Our aim is a mean nearest-neighbour distance of 2.0810 Å for Sr2CuTeO6 (I4/m), within 0.0006 Å. The setting to vary is the biaxial strain in the (001) plane, and each run is a PBEsol calculation in VASP 6.6.1. Runs can be done at 0, +0.8, +1.6 and +2.4 %, but not at any setting in between or beyond.

The search begins at 0 %, with a result of 2.0793 Å.

So far the value is too low. Since stretching a crystal usually moves its atoms apart, the next setting to try is +0.8 %, which gives 2.0825 Å. The search ends without a match. The neighbouring settings 0 % and +0.8 % give results on either side of 2.0810 Å, and neither falls within the tolerance. Closest is +0.8 %, at 2.0825 Å. Drawing a straight line between them puts the target at roughly +0.42 %.